### Minimum optical phonon frequency of TeSe (P4/mmm) as a function of strain along [110] under uniaxial stress

The task is to find the strain along [110] under uniaxial stress at which TeSe (P4/mmm) has a minimum optical phonon frequency of 65.5 cm⁻¹, within 0.6 cm⁻¹. The runs use PBEsol in SIESTA 5.4.2. The calculations can be done at -2.25, -1.5, -0.75 and 0 % and at no other setting.

The first run is at −1.5 %. It gives 77.4 cm⁻¹. The result exceeds the target. To find the direction, a second run is made at −2.25 %. Result: 78.1 cm⁻¹. The value moved away from the target. A run on the other side, at −0.75 %, gives 69.7 cm⁻¹. By a linear estimate the target lies near 0.00 %. The nearest setting available is 0 %. Result: 65.4 cm⁻¹. The result is close enough to the target 65.5 cm⁻¹. No further run is needed.